**Selecting a crystal with a target effective electron mass from crystals of space group P-4m2**

The question addressed here is which of 13 crystals of space group P-4m2 has an effective electron mass of 0.35 mₑ, within 0.01 mₑ. The effective electron mass is calculated with r2SCAN+rVV10 in VASP for one candidate at a time. The table below gives the band gap of the candidates, taken from earlier calculations.

| candidate | band gap (eV) |
|---|---|
| Zr3HfSe8 | 0.68 |
| CdHgBr4 | 2.08 |
| Zr3HfO8 | 4.67 |
| Si3Ge | 0.51 |
| Zr3HfS8 | 1.17 |
| CdHgI4 | 1.86 |
| HgPbS2 | 0.69 |
| LiAlI4 | 0.40 |
| Mg2TeS | 2.13 |
| B2PN | 0.66 |
| CdCl2 | 3.34 |
| SiPbC2 | 1.08 |
| SiGe3 | 0.56 |

Previous results for crystals of space group P-4m2 suggest a common trend: where the band gap is larger, the effective electron mass is mostly larger as well, and the search draws on this.

1. Starting with Si3Ge, the calculation gives an effective electron mass of 0.29 mₑ.
2. Because the value is below the target, SiPbC2 is tried next, since its band gap of 1.08 eV is larger. It returns 0.28 mₑ.
3. Against the rule of thumb, SiPbC2 takes the value further from the target, so the band gap evidently does not decide the outcome on its own. The search goes on from here. Because the value is below the target, CdHgI4 is tried next, since its band gap of 1.86 eV is larger. It returns 0.26 mₑ.
4. The result for CdHgI4 moved away from the target, contrary to the rule of thumb, which shows that the band gap is not all that counts. The search nevertheless continues. Because the value is below the target, Mg2TeS is tried next, since its band gap of 2.13 eV is larger. It returns 0.29 mₑ.
5. With the value too low, the next choice is CdCl2, which has a larger band gap of 3.34 eV and gives 0.35 mₑ.

The search therefore ends with this crystal, which matches the target of 0.35 mₑ after five runs.